The task: find, among 10 crystals of space group Cmmm, one with a volume per atom of 16.5 Å³, to within 0.4 Å³. Each candidate is calculated separately with PBE in VASP 6.6.1. The table below gives the mean atomic mass of all candidates. These values are known beforehand.

```
candidate   mean atomic mass (u)
Ga3Ru5                        89
MnCrS4                        39
Hf2SiGeO8                     49
ZrHf2SnO8                     58
GePbS2O2                      63
Fe2CoPd                       69
RbIn9Fe2                     103
MgMnF4                        26
Nd5In11Ni6                   106
TaBrN                         92
```

Among crystals of space group Cmmm, earlier results link mean atomic mass and volume per atom: those with a higher mean atomic mass mostly have a larger volume per atom. This helps us pick.

First candidate: Hf2SiGeO8. Result: 10.8 Å³. The result is below the target. Next: a crystal with a higher mean atomic mass, namely RbIn9Fe2 (103 u). Result: 25.1 Å³. From a straight line through the two most recent points, a mean atomic mass of about 71 u is expected to meet the target. Among those left, Fe2CoPd (69 u) is nearest, and its result is 12.7 Å³. A straight line through the last two results puts the target at a mean atomic mass of about 79 u. Of the remaining candidates, Ga3Ru5 comes nearest (89 u). It gives 14.1 Å³. Since the result is too low, we choose a crystal with a higher mean atomic mass. This is TaBrN, at 92 u. Its result is 17.5 Å³. The search ends here without a match. The results so far and the search rule place the wanted mean atomic mass between 89 u and 92 u. No untried candidate falls in that range. The closest result is that of TaBrN, at 17.5 Å³.